We search for the pressure that brings the band gap of MgF2 (rutile) to 9.442 eV, within 0.020 eV, using HSE06@PBE calculations in GPAW 26.7.0. Before the calculations, each structure was relaxed with PBEsol. The available settings are limited to 0, 2, 4 and 6 GPa.

At 0 GPa, the first run yields 9.288 eV.

With the value of the first run too low at the extreme setting, the search can proceed in one direction only. It continues with 2 GPa, giving 9.430 eV. The result meets the target of 9.442 eV within tolerance, so the search stops here, after two runs.